### Li4MgZnSiGeO8 (Pm): finding the right pressure for a target lattice parameter b

This search looks for the pressure that brings the lattice parameter b of Li4MgZnSiGeO8 (Pm) to 6.1209 Å (tolerance 0.0030 Å). Calculations use r2SCAN+D3(BJ) in the unnamed plane-wave code. The available settings are limited to 0, 1.5, 3, 4.5 and 6 GPa, and the answer must be sought among these.

Starting point 0 GPa, result 6.1675 Å. 1.5 GPa is the next setting to try, since the current value is too high and pressure usually shortens the lattice parameters. It comes out at 6.1512 Å.

The linear estimate says about 4.3 GPa. We ran the nearest available setting, 4.5 GPa, and got 6.1227 Å. Close enough to 6.1209 Å, so we're done.